## Minimum direct gap across crystals of space group P3m1: a screening study

One candidate at a time, the minimum direct gap of 9 crystals of space group P3m1 is calculated with r2SCAN-L in VASP 6.6.1 until one lies within 0.100 eV of 3.517 eV. From earlier calculations, the formation energies of the candidates are as follows.

| candidate | formation energy (eV/atom) |
|---|---|
| MgHfN2 | −1.5680 |
| Cd3TeS2 | −0.6572 |
| MgTiN2 | −1.3885 |
| Al2InAs3 | −0.4922 |
| Zr2HfSiC4 | −0.2953 |
| Al2GaAs3 | −0.5428 |
| HfTi2SiC4 | −0.3118 |
| MgZrN2 | −1.4802 |
| Al2BAs3 | −0.2342 |

Among crystals of space group P3m1, a higher formation energy has mostly gone with a smaller minimum direct gap in earlier results. The choice of candidates follows this trend.

1. For Cd3TeS2, the first candidate, the minimum direct gap comes out as 0.194 eV.
2. With the result too low, MgHfN2 is chosen for its lower formation energy of −1.5680 eV/atom. It yields 3.486 eV.

With this result, the crystal sought has been found.